Adjusting the pressure to obtain the required change in volume per atom in Pd4SiGe3 (P2_1/m)

The question addressed here is which pressure gives Pd4SiGe3 (P2_1/m) a change in volume per atom of −4.215 %, to within 0.300 %. Runs are carried out with PBEsol in the unnamed code. The set of permitted settings is limited to 3, 6, 9 and 12 GPa, and any run must use one of these.

Starting at 12 GPa yields −6.542 %. Next is 6 GPa, which gives −3.595 %. It was chosen because the first run, at an extreme of the range, gave a value below the target, so only one side of the range was left to search. With the results at 6 GPa and 12 GPa on either side of the target, 9 GPa is chosen as a point in between, giving −5.132 %. None of the available settings gives a result within tolerance. The nearest is 6 GPa, at −3.595 %. The target, −4.215 %, lies between the results for the neighbouring settings 6 GPa and 9 GPa, and a straight line between these reaches it at about 7.2 GPa.

A summary of the runs, in the order in which they were undertaken, is given in the following table.

| pressure (GPa) | change in volume (%) |
|---|---|
| 12 | −6.542 |
| 6 | −3.595 |
| 9 | −5.132 |